### Screening of crystals of space group P-4m2 for a given minimum optical phonon frequency

The goal is a crystal with a minimum optical phonon frequency of 170 cm⁻¹, within 5 cm⁻¹. The candidates are 8 crystals of space group P-4m2. We compute them one after another with RPBE+D3 in VASP. For each candidate, the mean nearest-neighbour distance is known from previous calculations. These values are shown below.

\begin{tabular}{lr}
\hline
candidate & mean nearest-neighbour distance (Å) \\
\hline
Al2SbAs & 2.546 \\
InAlSb2 & 2.737 \\
In2SbAs & 2.738 \\
InBP2 & 2.181 \\
Ga2SbAs & 2.553 \\
GaBP2 & 2.116 \\
AlBP2 & 2.120 \\
B2SbAs & 2.157 \\
\hline
\end{tabular}

Earlier results for crystals of space group P-4m2 show that a larger mean nearest-neighbour distance mostly goes with a lower minimum optical phonon frequency. This trend guides the choice of candidates.

We start with B2SbAs, which gives 153 cm⁻¹.

The result undershoots. A smaller mean nearest-neighbour distance should help, so we take GaBP2 (2.116 Å). It returns 167 cm⁻¹.

This crystal is therefore the one sought, and the search ends.